**Finding the strain along [001] under uniaxial stress that gives HfSnO4 (Cmmm) the wanted uniaxial stress**

At which strain along [001] under uniaxial stress does the uniaxial stress of HfSnO4 (Cmmm) come to -3.920 GPa, within 0.800 GPa? Calculations with PBEsol in VASP 6.6.1 answer this. The available settings are limited to -2.4, -1.2, +1.2 and +2.4 %, and no runs are possible between or beyond them.

Starting at +1.2 %, the calculation gives 3.999 GPa. So far the result is too high. It is known that more stretching needs more tensile stress, and this points to -2.4 % as the next setting. That run gives -8.788 GPa.

A straight line through the last two runs reaches the target at about -1.0 %. The nearest available setting is -1.2 %, which gives -4.266 GPa. With this result inside the tolerance, the search for -3.920 GPa is complete after three runs.

A complete record of the runs, kept in the order in which they were made, is given below.

```
strain (%),uniaxial stress (GPa)
1.2,3.999
-2.4,-8.788
-1.2,-4.266
```